So we have 9 crystals that contain manganese to pick from. Target volume per atom: 12.058 Å³, tolerance 0.200 Å³. Calculations are PBEsol in GPAW, one crystal at a time.

The table lists the mean atomic mass for each candidate. We have those numbers already.

```
candidate       structure  mean atomic mass (u)
Mn2Fe2Co10NiPd     I4/mmm                 61.00
Mn2Te3               R-3c                 98.54
Mn2Fe3Co3            Pmmm                 56.78
Mn5C2                C2/c                 42.67
MnO                Cmc2_1                 35.47
Mn2Au5               C2/m                156.39
MnPt7                Cmmm                177.56
MnFeNi6             Fm-3m                 57.87
Mn3FeIr12           Im-3m                157.96
```

In crystals that contain manganese, earlier results link the two. A higher mean atomic mass mostly means a larger volume per atom. We let that steer the choice. For Mn2Te3, the volume per atom is 21.583 Å³. That's our starting point. The value is too high, so we move to a lower mean atomic mass. We take MnO (35.47 u) and get 12.191 Å³. This crystal fits. The search ends here.